Among 9 crystals that contain hafnium, we seek one whose formation energy is -2.638 eV/atom within 0.050 eV/atom, calculating candidates one by one with PBEsol in VASP 6.6.1. The following table collects the mean nearest-neighbour distance of each candidate from earlier calculations.

```
candidate   structure  mean nearest-neighbour distance (Å)
ZrHfMoN3         I4mm                                 2.17
Cs2HfPCl        P-6m2                                 3.03
ZrHfMo2N4          C2                                 2.16
HfPtTe2S2          Cm                                 2.50
HfSi2GeO8        Pmm2                                 1.81
Hf4Ti3N7         C2/m                                 2.15
ZrHfSi2          Pmm2                                 2.61
HfTi2CN2        P-3m1                                 2.16
Zr2Hf2NbN5         Cm                                 2.22
```

Earlier results for crystals that contain hafnium show that those with a larger mean nearest-neighbour distance mostly have a higher formation energy, and this guides the choice of candidates. The first candidate is ZrHfMo2N4, with a formation energy of -1.187 eV/atom. This is too high, so a crystal with a smaller mean nearest-neighbour distance is next: HfSi2GeO8, with 1.81 Å. It gives -2.633 eV/atom. This crystal is the one sought, which ends the search after two runs.